**Selection from crystals of space group Cmc2_1 by band gap**

The band gap was to come to 0.353 eV, within 0.080 eV, for one of 11 crystals of space group Cmc2_1. The candidates were calculated singly with r2SCAN in VASP 6.6.1. The crystal structures had been relaxed with PBEsol beforehand.

The mean atomic mass of each candidate was already known and is listed below.

```
candidate  mean atomic mass (u)
Si2Sb2O                   63.14
NiAs                      66.81
Pt4Si3Ge                 117.15
MoCS                      46.67
Ni4Si3Ge                  48.96
Si2P2O                    26.82
Si2N2O                    20.04
ScIn2N3                   52.77
Si2As2O                   44.40
CoO                       37.47
ZrGeTe4                  112.38
```

For crystals of space group Cmc2_1, a higher mean atomic mass had mostly gone with a smaller band gap in earlier results, and this was used to decide which candidate to try. First, Si2N2O was calculated: 5.563 eV. The value was above the target. A higher mean atomic mass was needed, and ZrGeTe4, at 112.38 u, gave 0.383 eV. The crystal sought had been found, after two runs.